Screening crystals that contain tantalum for a wanted Young's modulus

Using SevenNet 0.13.0 with SevenNet-0, candidates among 13 crystals that contain tantalum are calculated one by one until one has a Young's modulus of 68.9 GPa, within 5.0 GPa. Each candidate already has a calculated volume per atom. These are:

```
candidate    structure  volume per atom (Å³)
TiTaSiGe            Pm                 15.73
Sr2TaSnO6       P4/mmm                 13.91
TaPd              R-3m                 16.71
Hf4Ta3NbRe4       P2/m                 18.73
TiTaCo9W          P4mm                 11.79
TaNb2Al7Co2         Cm                 15.18
TaMnMoP3            R3                 13.82
Sc2TaNbO8         Pmmm                 12.29
K2TaNbS6         Fm-3m                 22.78
HfTaSiC            R3m                 14.82
TaSn2BiO6          R-3                 15.30
SrCaTa2O6       P4/mmm                 13.27
Ta3Co3SiGe2        P-6                 13.97
```

Guide for the choice: in earlier results for crystals that contain tantalum, a larger volume per atom mostly comes with a lower Young's modulus.

First candidate: TaNb2Al7Co2, with a Young's modulus of 96.8 GPa.

Since the value is too high, a crystal with a larger volume per atom is chosen next. This is TaPd, with 16.71 Å³, and it gives 95.7 GPa.

The result is above target. Next comes Hf4Ta3NbRe4, whose volume per atom is larger at 18.73 Å³, and it gives 68.5 GPa.

Match found. The search ends with this crystal.